Suppose we need Ba2ZrTiO6 (P4/mmm) with a band gap of 1.885 eV, within 0.005 eV. Which pressure achieves this? Calculations with PBEsol in VASP 6.6.1 will tell. Calculations are available only at the following settings: 0, 2, 4, 6 and 8 GPa.

Starting at 0 GPa, the calculation yields 1.795 eV. Since the opening run sat at an end of the available settings and fell short of the target, the search can move in one direction only. The next candidate is 2 GPa, which yields 1.820 eV. The linear estimate from the last two runs is about 7.2 GPa. Taking the nearest setting, 8 GPa, we find 1.888 eV. With this result inside the tolerance, the search ends after three runs.